Target volume per atom of Hf5Ge3 (P6_3/mcm) by varying the biaxial strain in the (10-10) plane

Using GPAW 26.7.0 and PBE, we sought the biaxial strain in the (10-10) plane at which the volume per atom of Hf5Ge3 (P6_3/mcm) comes to 19.22 Å³, with a tolerance of 0.02 Å³. Runs are available only at -1.5, -1, -0.5 and 0 %.

At 0 %, the starting value is 19.29 Å³.

Because stretching a crystal usually gives it more volume, a result that is too high points to -0.5 %. That run gives 19.17 Å³. No available setting reaches 19.22 Å³ within tolerance. It lies between the results for the neighbours -0.5 % and 0 %, of which -0.5 % is closer, with 19.17 Å³. A straight line between them gives about -0.29 %.